## Finding the pressure that gives Ta2NbVO10 (Amm2) a set lattice parameter c

At which pressure does the lattice parameter c of Ta2NbVO10 (Amm2) come to 8.92 Å, within 0.03 Å? We find out with PBE in SIESTA. Only a fixed set of settings is available: 0, 5, 10, 15 and 20 GPa.

We start at 0 GPa. The result is 9.26 Å.

Here pressure usually shortens the lattice parameters. Our result is too high, so 5 GPa is the sensible next step. It yields 9.06 Å.

The last two runs give a linear estimate of about 8.5 GPa. We choose 10 GPa, the closest setting, and find 8.90 Å.

This is close enough. We end the search here.

Each run from the steps above has one row in the table. The rows follow the order of the runs.

| pressure (GPa) | c (Å) |
|---|---|
| 0 | 9.26 |
| 5 | 9.06 |
| 10 | 8.90 |